## Target minimum optical phonon frequency of PdS (NiAs type): scan over biaxial strain in the (0001) plane

The task was to find the biaxial strain in the (0001) plane at which the minimum optical phonon frequency of PdS (NiAs type) reached 101 cm⁻¹, within 1 cm⁻¹. This was answered with calculations using LDA in SIESTA. Only the settings -2, -1, 0, +1 and +2 % were accessible to the calculations.

The search began with a run at 0 % and a result of 97 cm⁻¹. Because the value was too low and one run could not tell the direction, the next run was placed at −1 %. It gave 103 cm⁻¹. The target of 101 cm⁻¹ lay between the results for −1 % and 0 %, but neither came within the tolerance. The closest was −1 %, with 103 cm⁻¹. A straight line between the two results reached the target at about −0.7 %.